Tuning the band gap of BaTiO3 (P4mm) through the strain along [110] under uniaxial stress

The task was to set the strain along [110] under uniaxial stress so that BaTiO3 (P4mm) had a band gap of 3.175 eV, within 0.005 eV. Calculations with HSEsol in VASP 6.6.1 answered it. The geometries came from an earlier relaxation with PBEsol. Runs were possible only at -2.4, -1.2, 0, +1.2 and +2.4 %.

The search began at 0 %, which gave 3.206 eV.
This was too high. With one run only, the direction was unknown. A run at −1.2 % gave 3.226 eV.
Fitting a straight line to the last two points gave about +1.9 %. At +2.4 %, the nearest available setting, the value was 3.140 eV.
A linear estimate put the target at about +0.9 %. The next run used +1.2 %, the nearest setting. Result: 3.177 eV.
The result was close enough to the target of 3.175 eV. The search ended after four runs.